At which share of C replaced by B does the lattice parameter a of K2PtC2 (P-3m1) equal 5.1321 Å, within 0.0050 Å? r2SCAN calculations in GPAW 26.7.0 are used to answer this. Runs are available at 0, 8.33, 16.67 and 25 % and at no intermediate or further settings.

The first calculation is done at 0 % and gives 5.1098 Å. With the first run at the edge of the range giving too low a value, the search could only move in one direction. 8.33 % was therefore used next and gave 5.1288 Å. This is sufficiently close to the target of 5.1321 Å, so the search ends after two runs.